# Finding a crystal with a specified density of states near the Fermi level among crystals of space group Imma that contain oxygen

The goal is a crystal with a density of states near the Fermi level of 0.752 states/eV per atom, within 0.020 states/eV per atom. The candidates are 10 crystals of space group Imma that contain oxygen. We compute them one after another with PBEsol in VASP. Previous calculations provide the mean nearest-neighbour distance for all candidates. The table below collects them.

| candidate | mean nearest-neighbour distance (Å) |
|---|---|
| Mg3SiO | 2.242 |
| SrRuO3 | 2.074 |
| Cd3SiO | 2.417 |
| RuPbO3 | 2.090 |
| LaFeO3 | 2.029 |
| YVO3 | 2.019 |
| CuSnO2 | 2.007 |
| Zn3SiO | 2.216 |
| LaCoO3 | 2.012 |
| SrNbO3 | 2.137 |

Earlier results for crystals of space group Imma that contain oxygen show that a larger mean nearest-neighbour distance mostly goes with a lower density of states near the Fermi level. This trend guides the choice of candidates.

The first candidate is Zn3SiO. Its density of states near the Fermi level comes out as 0.214 states/eV per atom. The result is too low. We therefore pick a crystal with a smaller mean nearest-neighbour distance: LaCoO3, at 2.012 Å. It gives 0.738 states/eV per atom. With this result inside the tolerance, the search identifies this crystal and stops.